Calculations at the rSCAN level in VASP 6.6.1 were used to locate the biaxial strain in the (001) plane at which Ba2GeSnO6 (P4/mmm) attains a band gap of 0.685 eV, to within 0.030 eV. Runs can be carried out only at -1.2, 0, +1.2 and +2.4 %, with no intermediate settings.

The search starts at +2.4 % with a result of 0.327 eV. With the first run placed at one end of the range of settings and its result too low, all remaining candidates lie on a single side. Among them, 0 % comes next, and it gives 0.688 eV. This value is within the tolerance, so the search ends after two runs. An exact value of 0.685 eV would correspond, by interpolation, to about +0.02 %.